**A prescribed volume per atom for AlIn4P5 (Imm2) and the pressure required to reach it**

The pressure at which the volume per atom of AlIn4P5 (Imm2) attains 22.8 Å³, to within 0.1 Å³, is to be determined. For this purpose, calculations are carried out with PBE using VASP. The settings open to calculation are restricted to 0, 2, 4, 6 and 8 GPa.

At 0 GPa, the first run yields 25.2 Å³. The value obtained so far is too high. Since pressure lowers the volume per atom, the next run is made at 4 GPa, which gives 23.8 Å³.

A straight line drawn through the last two points meets the target at about 6.9 GPa. The next run is carried out at the nearest available setting, 6 GPa, with the result 23.3 Å³. From a straight line through the two most recent results, the target is expected at about 8.0 GPa. At 8 GPa, the closest setting available, 22.8 Å³ is obtained. The deviation from the target of 22.8 Å³ is within the tolerance, so the search stops here, after four runs in all.